Among 9 crystals of space group P-6m2, one with a formation energy of −0.8352 eV/atom (tolerance 0.0300 eV/atom) is sought. Each candidate is calculated in turn with r2SCAN in the unnamed plane-wave code. The mean atomic mass, already known, is listed for each candidate:

| candidate | mean atomic mass (u) |
|---|---|
| TiMo3N4 | 49.0 |
| Mo2SiC | 58.0 |
| K2ZnPbAs2 | 83.4 |
| Sc2ZnPbO6 | 45.8 |
| Pt2SnBi | 179.5 |
| Ti12TlSnPb2 | 82.0 |
| Ni2SnBi | 111.3 |
| Pd2SnBi | 135.1 |
| Ti4AlInC2 | 44.7 |

Among crystals of space group P-6m2, a higher mean atomic mass has mostly gone with a higher formation energy in earlier results, and the choice follows this.

1. Start with Pd2SnBi: −0.3817 eV/atom.
2. Too high. Next is K2ZnPbAs2, whose mean atomic mass is lower (83.4 u). Result: −0.2978 eV/atom.
3. The rule of thumb fails for K2ZnPbAs2: its result is further from the target. Mean atomic mass does not settle it, so the search continues. To come down, the search turns to a lower mean atomic mass: TiMo3N4 (mean atomic mass 49.0 u) yields −0.8071 eV/atom.

This is the crystal sought. The search took three runs.